**Finding the biaxial strain in its plane that gives MoSeS (single layer) a target maximum zone-centre phonon frequency without LO shift**

Calculations with GFN1-xTB in tblite are used to find out at which biaxial strain in its plane the maximum zone-centre phonon frequency without LO shift of MoSeS (single layer) equals 381.47 cm⁻¹, to within 0.70 cm⁻¹. Runs are available only at the following settings: -1, 0, +1 and +2 %.

At 0 %, the first calculation gives 376.73 cm⁻¹. The result lies below the target. With only one run, the direction is not yet known, so the next run is placed at -1 %. It gives 381.50 cm⁻¹. This result is within the tolerance, so the search ends here.